## Selecting a crystal from crystals that contain sodium by its band gap

The aim is to find, among 13 crystals that contain sodium, a crystal with a band gap of 0.85 eV, accepted within 0.20 eV. Each candidate is calculated separately with HSE06@PBE, using GPAW 26.7.0. Before these calculations, the structures had been relaxed with a different method, PBE.

The following table gives the mean atomic mass of every candidate, which is known in advance.

```
candidate          mean atomic mass (u)
Na4BrCl3 (Pm-3m)                   34.8
KNa7B4O10 (P1)                     18.3
Na2TaNbO6 (Amm2)                   41.6
NaLiP2F12 (R-3m)                   20.0
K2Na2PBr (P4mm)                    39.2
NaNbO3 (Cmcm)                      32.8
Na2ZrWCl6 (P-3m1)                  53.4
Na3LiBrCl3 (Ima2)                  32.8
Na3CaYSe4 (P-43m)                  57.1
NaLiGe2 (C2/c)                     43.8
Na2TaNbO6 (Cm)                     41.6
Na8TeSeO10 (P1)                    27.5
CsNa2BO3 (Pmmn)                    34.0
```

Among crystals that contain sodium, a higher mean atomic mass has mostly gone with a smaller band gap in earlier results. This trend guides the choice of candidates.

The first candidate is CsNa2BO3, with a calculated band gap of 4.98 eV. To bring the value down, the next candidate should have a higher mean atomic mass. The choice is Na2ZrWCl6, at 53.4 u, which gives 0.80 eV. That meets the target of 0.85 eV within the tolerance, and the search stops after two runs.